At which biaxial strain in the (111) plane does the minimum direct gap of GaP (zinc blende) come to 1.20 eV, within 0.04 eV? We answer this with PBEsol calculations in Quantum ESPRESSO 7.5. Only the settings -1.5, 0, +1.5 and +3 % are available for runs.

We start at +1.5 % and obtain 1.49 eV.

This is too high, and one run does not show which way to go, so a second run follows at 0 %. It gives 1.80 eV.

A linear estimate from the last two runs puts the target near +2.9 %. We run at +3 %, the closest available setting, and get 1.19 eV.

This is close enough to the target, and the search ends after three runs.